Which pressure yields a change in volume per atom of -0.921 % (within 0.100 %) for Ta2CrN3 (P-62m)? We answer with PBEsol calculations in VASP 6.6.1. The set of possible settings consists of 3, 6, 9 and 12 GPa and nothing in between.

We begin with 9 GPa. The result is -2.619 %.

That is too low, and one run does not show which way to go, so we try 3 GPa. It gives -0.914 %.

The result meets the target -0.921 % within the tolerance, and we stop here after two runs.

Between the runs, an interpolation places the exact value of -0.921 % near 3.02 GPa.